For AlGa7P8 (P-4m2), the biaxial strain in the (001) plane is sought at which the volume per atom equals 20.524 Å³ to within 0.050 Å³. The runs are done with PBEsol in the unnamed code. Runs are available only at -2.4, -1.2, 0, +1.2 and +2.4 %.

The run at 0 % comes first and gives 20.155 Å³.
It is known that stretching a crystal usually gives it more volume. The value so far being too low, +2.4 % was chosen next and gave 20.663 Å³.
A linear estimate from the last two results puts the target near +1.7 %. The closest setting is +1.2 %, which gives 20.414 Å³.
The search ends without a match. The target of 20.524 Å³ lies between the results for +1.2 % and +2.4 %, which are adjacent settings. Neither is within the tolerance. The nearer one is +1.2 %, with 20.414 Å³, and linear interpolation puts the target at about +1.7 %.